At which strain along [010] under uniaxial stress does the mean nearest-neighbour distance of ZrTi3Si8 (Amm2) reach 2.5097 Å, within 0.0009 Å? Calculations with r2SCAN in VASP answer this. Only the settings -0.8, 0, +0.8 and +1.6 % are available for runs.

The search starts at +1.6 %, with a result of 2.5120 Å. Here the value is too high, and stretching a crystal usually moves its atoms apart. This points to 0 % as the next setting, which yields 2.5027 Å.

With the target between the results at 0 % and +1.6 %, the next setting is +0.8 %, inside that range. The result is 2.5073 Å. Between +0.8 % and +1.6 %, two neighbouring settings, the result passes the target of 2.5097 Å, yet neither run lands within the tolerance. The best available setting is +1.6 %, which gives 2.5120 Å. Joining the two results with a straight line suggests about +1.21 %.